The question is which of 10 crystals that contain niobium has a maximum zone-centre phonon frequency without LO shift of 784.5 cm⁻¹, within 20.0 cm⁻¹. Candidates were calculated one after another with SevenNet-l3i5 using SevenNet 0.13.0.

Known values of mean atomic mass for the candidates are given in the table.

```
candidate   structure  mean atomic mass (u)
NbAl2          P6/mmm                 48.96
NbAgRu2       Heusler                100.73
YNbSi2O8          I-4                 30.50
NbRuPb2O6      P4/mmm                 70.44
NbSi2Ge4Pb         Pm                 80.85
YNbO4            P2/c                 40.97
ZrTiNb2N4        P4mm                 47.62
TiNb2CN2         P3m1                 45.62
Ba3HfNb2O9     P4/mmm                 61.35
TaNb2W          F-43m                137.65
```

In the search, use was made of the tendency, seen in earlier results for crystals that contain niobium, of a higher mean atomic mass to go mostly with a lower maximum zone-centre phonon frequency without LO shift.

For Ba3HfNb2O9, the first candidate, the calculation gave 621.8 cm⁻¹.

As the value fell short of the target, YNbO4, whose mean atomic mass is lower at 40.97 u, was calculated next and gave 771.6 cm⁻¹.

With this, the sought crystal was found after two runs in total.